Mean nearest-neighbour distance of YAg2 (I4/mmm) as a function of shear strain between [110] and [001]

For YAg2 (I4/mmm), the shear strain between [110] and [001] that gives a mean nearest-neighbour distance of 3.015 Å within 0.002 Å is determined with r2SCAN, using the unnamed plane-wave code. Calculations can be carried out at 0, +0.75, +1.5 and +2.25 % and at no other settings.

The initial calculation is performed at +2.25 % and yields 2.982 Å. The first run was made at one end of the available settings, and its value was too low. Only settings on one side remain, so +0.75 % was run next. It gave 3.004 Å. The last two runs, joined by a straight line, point to about 0.00 %. The nearest setting that can be used is 0 %, where 3.015 Å is found. This is within the tolerance, and the search ends after three runs.